**On the biaxial strain in the plane normal to [111] required for a given pressure of GaSb (zinc blende)**

At which biaxial strain in the plane normal to [111] does the pressure of GaSb (zinc blende) come to -0.96 GPa, within 0.10 GPa? Calculations with LDA, carried out in the unnamed code, are used to answer this. Runs are possible at -2.5, -2.08, -1.67, -1.25, -0.83, -0.42, +0.42, +0.83, +1.25, +1.67, +2.08 and +2.5 %, and at no intermediate or other setting.

The first run, at -0.83 %, gives 0.72 GPa. With the value too high, the choice of the next setting follows from physics: stretching a crystal lowers the pressure in it. The run at -0.42 % gives 0.36 GPa. The straight line through the two most recent results meets the target at roughly +1.08 %. At +1.25 %, the nearest setting available, the result is -0.99 GPa. This lies within the tolerance of the target value, and no further runs are needed.